Which strain along [110] under uniaxial stress brings the uniaxial stress of AlP (zinc blende) to 1.336 GPa, within 0.200 GPa, can be answered with PBEsol+D3 calculations in SIESTA, and that is what was done here. Only -1.6, -0.8, +0.8 and +1.6 % are available as settings for the runs.

The first run, at -1.6 %, gives -1.999 GPa. Because more stretching needs more tensile stress, a result that is too low points toward +0.8 %. Running that setting gives 0.951 GPa.

The last step went the right way but not far enough, so the next run is further on at +1.6 %, giving 1.877 GPa. Both +0.8 % and +1.6 % were run, and the target of 1.336 GPa sits between their results, but neither is close enough to count. Of the two, +0.8 % is closer at 0.951 GPa. Drawing a straight line between the two results gives an estimate of about +1.13 %.